Our task is to find the biaxial strain in the (110) plane at which NiSi2 (fluorite) has a Fermi velocity of 6.376 ×10⁵ m/s, within 0.008 ×10⁵ m/s. We shall do this by running PBEsol calculations in CP2K 2026.2. Runs are possible at -2.4, -1.6, -0.8 and 0 %, and at no other settings in between or beyond these.

Our first calculation is at 0 %. The result is 6.709 ×10⁵ m/s. Our first run sat at one end of the range of settings, and the value it gave was too high. The only way forward is towards the other end, so we try -1.6 % next and obtain 6.401 ×10⁵ m/s. The last step went the right way but not far enough, so we go further, to -2.4 %. This gives 6.380 ×10⁵ m/s. This is within the tolerance, so the search ends here.